This section records a search among 15 crystals that contain germanium for one with a density of 5.98 g/cm³, within 0.20 g/cm³. Each candidate was calculated in turn with PBEsol in GPAW 26.7.0. The table below gives the known mean atomic mass of every candidate.

<table>
<tr><th>candidate</th><th>structure</th><th>mean atomic mass (u)</th></tr>
<tr><td>Mn2Co2SiGe</td><td>P-6m2</td><td>54.74</td></tr>
<tr><td>Co3PtGe4</td><td>Pm</td><td>82.80</td></tr>
<tr><td>Cu4Hg2GeSnSe8</td><td>Amm2</td><td>92.40</td></tr>
<tr><td>Si5Ge4SnC2</td><td>Pm</td><td>47.81</td></tr>
<tr><td>SiGe3</td><td>P6_3mc</td><td>61.49</td></tr>
<tr><td>LaTaGe2O6</td><td>P4/mmm</td><td>56.11</td></tr>
<tr><td>ZrTa2Ge3</td><td>P-3m1</td><td>111.84</td></tr>
<tr><td>Ge4Te3S</td><td>Pm-3m</td><td>88.17</td></tr>
<tr><td>Ta3SiGe4</td><td>P-43m</td><td>107.68</td></tr>
<tr><td>Si4Ge2Pb3C5</td><td>Cm</td><td>67.09</td></tr>
<tr><td>Ir4Si3Ge</td><td>Pm</td><td>115.72</td></tr>
<tr><td>Si6Ge3Sn3N16</td><td>P1</td><td>34.52</td></tr>
<tr><td>ZrSiGeN4</td><td>Cm</td><td>35.42</td></tr>
<tr><td>Ge3SnTe4</td><td>Cm</td><td>105.88</td></tr>
<tr><td>Si4Ge3Sn5</td><td>P3m1</td><td>76.98</td></tr>
</table>

I relied on a trend seen in earlier results for crystals that contain germanium: where the mean atomic mass is higher, the density is mostly higher as well. My first calculation was for ZrSiGeN4. The result is 5.44 g/cm³. Since the result is too low, the next candidate has a higher mean atomic mass. I chose Si5Ge4SnC2 (47.81 u), which gives 4.50 g/cm³. The rule of thumb failed for Si5Ge4SnC2, whose result moved away from the target. The mean atomic mass is not the only factor, so I went on with the search. Since the result is too low, the next candidate has a higher mean atomic mass. I chose SiGe3 (61.49 u), which gives 4.61 g/cm³. That is too low, so I turned next to a crystal with a higher mean atomic mass: Si4Ge3Sn5, whose mean atomic mass is 76.98 u. It gives 4.84 g/cm³. Too low, so I looked for a higher mean atomic mass and took Ge4Te3S (88.17 u). The result is 6.07 g/cm³. So this is the crystal that the search was meant to find, reached after five runs.